### Volume per atom screening of crystals with the cubic perovskite structure

We search 11 crystals with the cubic perovskite structure for a volume per atom of 11.5 Å³ within 1.0 Å³, running WC in ABINIT on one candidate after another.

The mean atomic mass is known beforehand for each candidate:

```
candidate  mean atomic mass (u)
CsMgF3                     42.8
SrTiO3                     36.7
AlBiO3                     56.8
KMgF3                      24.1
CsHgBr3                   114.6
KTaO3                      53.6
CsPbBr3                   116.0
KGeI3                      98.5
CsGeI3                    117.2
SrZrO3                     45.4
RbMgF3                     33.4
```

Earlier results for crystals with the cubic perovskite structure show that a higher mean atomic mass mostly goes with a larger volume per atom. This guides the choice of the next candidate. The first candidate is CsHgBr3, with a volume per atom of 34.1 Å³. The result exceeds the target. We move to a lower mean atomic mass and take KTaO3 (53.6 u), which yields 12.7 Å³. The straight line through the two latest results hits the target near a mean atomic mass of 50.2 u. SrZrO3, at 45.4 u, is the nearest remaining choice and returns 14.1 Å³. Contrary to the guiding rule, SrZrO3 lands further from the target. The mean atomic mass does not decide the outcome alone, and we go on. To bring the value down, we pick a crystal with a lower mean atomic mass, SrTiO3 at 36.7 u. It gives 11.8 Å³. That result matches the target within the tolerance, and this crystal is the one the search looks for.